Among 12 films that contain sodium, a crystal with an electron affinity of 2.6 eV, within 0.1 eV, is sought. The candidates are calculated individually with r2SCAN in VASP. The crystal structures had been relaxed beforehand with PBEsol.

Earlier calculations provide the band gap for every candidate, as given in the following table.

```
candidate,crystal structure,film,band gap (eV)
KNaCl2(110),–,"9 Å, Na at the surface",4.9
NaCo2AgO4(010),C2/m,7.2 Å,0.3
NaLiS2(010),C2/m,11.4 Å,1.4
NaPN2(110),I-42d,8.8 Å,3.4
Na2O(111),antifluorite,19.2 Å,2.1
NaTaO3(001),Pnma,10.9 Å,3.4
NaC(110),I4_1/acd,11.8 Å,3.5
Na2S(001),Pnma,16.6 Å,2.5
NaSnN(11-20),P6_3mc,6.6 Å,0.9
Na3Sb(0001),P6_3/mmc,14.2 Å,1.0
NaBiS2(100),Fdd2,9.9 Å,1.1
K2Na3Cl5(001),–,"14 Å, K at the surface",5.5
```

For films that contain sodium, previous results indicate that the electron affinity is mostly smaller where the band gap is larger. The choice of candidates is guided accordingly.

Na2S(001) is calculated first. Its electron affinity is 1.6 eV.

The last value being too low, Na3Sb(0001) follows, with a smaller band gap of 1.0 eV. It returns 1.9 eV.

Since the value falls short of the target, the next candidate has a smaller band gap. This is NaCo2AgO4(010) (0.3 eV), which yields 3.6 eV.

The straight line through the two most recent results reaches the target near a band gap of 0.7 eV. NaSnN(11-20), with 0.9 eV, is the closest candidate left. Its result is 2.6 eV.

This candidate satisfies the target within the tolerance, which completes the search after four runs.